**CsPbCl3 (cubic perovskite): finding the share of Cl replaced by Br for a given density**

Find the share of Cl replaced by Br that brings the density of CsPbCl3 (cubic perovskite) to 4.120 g/cm³ within 0.030 g/cm³. Calculations use r2SCAN+D3(BJ) in VASP. The runs are restricted to 0, 33.3, 66.7 and 100 %, and no other settings are available.

We start at 100 % and obtain 4.667 g/cm³. The first run, at the outermost setting, gave a value that is too high. With that, the search can only move in one direction. Next comes 66.7 %, with a result of 4.505 g/cm³. Since the last step did not go far enough, 0 % is tried next, giving 4.123 g/cm³. This falls within the tolerance, which ends the search.